We are looking among 13 films that contain silicon for one with a work function of 4.997 eV, give or take 0.040 eV. Candidates are calculated one by one with LDA in GPAW.

Here is the mean nearest-neighbour distance of each candidate, taken from earlier calculations:

| candidate | crystal structure | film | mean nearest-neighbour distance (Å) |
|---|---|---|---|
| NbNiSi(110) | half-Heusler | 5.9 Å | 2.350 |
| ZrTiSi2(010) | Pmc2_1 | 5.1 Å | 2.489 |
| TiWSi4(110) | F222 | 4.0 Å | 2.532 |
| HfSi(100) | Pnma | 13.6 Å | 2.530 |
| TaSiGe(010) | Fdd2 | 10.9 Å | 2.556 |
| MoSiAs(001) | – | 8 Å, As at the surface | 2.595 |
| LiZrSiP(100) | P4/nmm | 5.3 Å | 2.474 |
| NbSi2(001) | I4/mmm | 12.2 Å | 2.552 |
| WSi2(110) | I4/mmm | 4.5 Å | 2.517 |
| CoSi2(111) | fluorite | 6.1 Å | 2.264 |
| NiPdSi2(010) | Pmn2_1 | 10.7 Å | 2.311 |
| Pt4Si2GeSn(100) | – | 7 Å, Sn at the surface | 2.415 |
| Pt2SiGe(100) | – | 7 Å, Ge at the surface | 2.390 |

Among films that contain silicon, those with a larger mean nearest-neighbour distance mostly have a smaller work function, judging by earlier results. That shapes which candidate we try.

For the first candidate, CoSi2(111), the work function is 5.279 eV. Since the value is too high, we try NbNiSi(110), which has a larger mean nearest-neighbour distance of 2.350 Å. Result: 4.776 eV. The straight line through the two most recent results hits the target at about 2.312 Å in mean nearest-neighbour distance. Nearest remaining is NiPdSi2(010), at 2.311 Å, giving 4.949 eV. Summary of where the search ended: after three runs, the results and the guiding rule point to a mean nearest-neighbour distance between 2.264 Å and 2.311 Å. None of the candidates we have not yet tried sits in that window. For reference, the nearest value we found was 4.949 eV, for NiPdSi2(010).